The question here is which of 8 crystals that contain iron has a Fermi velocity of 3.15 ×10⁵ m/s, to within 0.05 ×10⁵ m/s. I calculated the Fermi velocity of the candidates one after another with rev-vdW-DF2, using VASP. For the geometries, I used structures relaxed beforehand with a different method, PBEsol. The following table lists the mean atomic mass, already known for every candidate.

| candidate | mean atomic mass (u) |
|---|---|
| MnFeNiPt (P4mm) | 91.1 |
| FeCo3 (P4/mmm) | 58.2 |
| Fe2AsBr (P-6m2) | 66.6 |
| Fe2GeP (P-6m2) | 53.8 |
| FeCoNiPt (Pmmm) | 92.1 |
| FeCoNi (P3m1) | 57.8 |
| Fe3Sn (Fm-3m) | 71.6 |
| Fe2CoNi (P4/mmm) | 57.3 |

I chose candidates using a trend seen in earlier results for crystals that contain iron: those with a higher mean atomic mass mostly also have a higher Fermi velocity.

My first calculation was for MnFeNiPt, giving 3.34 ×10⁵ m/s.

That is too high. Moving to a lower mean atomic mass, I calculated Fe3Sn, whose mean atomic mass is 71.6 u, and found 3.15 ×10⁵ m/s.

I find that Fe3Sn satisfies the target with 3.15 ×10⁵ m/s, reached after two runs in total.